The question is which pressure gives AlAuI4 (R-3m) a mean nearest-neighbour distance of 2.886 Å, within 0.002 Å. It was answered by calculations with PBE+D3(BJ) in the unnamed code. Bear in mind that we can only look at 0, 0.5, 1 and 2 GPa, since those are the settings for which runs can be done here.

Starting from 0 GPa, the first result is 2.901 Å. The value so far is too high. Since pressure usually brings the atoms closer together, the next setting to try is 0.5 GPa, which gives 2.893 Å. A straight-line estimate through the last two runs lands at about 0.94 GPa. Since 1 GPa is the nearest available setting, that was run next, giving 2.885 Å. The search is finished: the result lies within the tolerance, reached in three runs.